## Tuning the lattice parameter a of Al3InP4 (Pm) by pressure

The question addressed here is at which pressure the lattice parameter a of Al3InP4 (Pm) comes to 6.5463 Å within 0.0020 Å. Calculations with GFN1-xTB in tblite provide the answer. Runs can be carried out at 0, 0.5, 1 and 1.5 GPa, and at no other setting.

At 0.5 GPa, the initial run gives 6.5607 Å. The value obtained so far is too high. Since pressure usually shortens the lattice parameters, the next run uses 1.5 GPa, which gives 6.5327 Å. By a linear estimate through the last two points, the target lies at about 1.01 GPa. The next run therefore uses 1 GPa and gives 6.5465 Å. This value lies within the tolerance of the target, so the search stops here.